Which share of Br replaced by S gives RbBr (rock salt) a lattice parameter a of 6.864 Å? A deviation of up to 0.003 Å is accepted. The lattice parameter a is calculated with WC in SIESTA 5.4.2. Only 0, 6.25, 12.5 and 25 % are open to calculation.

The first setting tried is 0 %. It yields 6.881 Å. The value from the first run is too high. That run used an extreme setting, so every remaining setting lies on one side. We try 6.25 % next and get 6.872 Å. By a linear estimate, the target lies at about 11.8 %. The closest available setting is 12.5 %, and it gives 6.864 Å. This is within the tolerance. The search ends.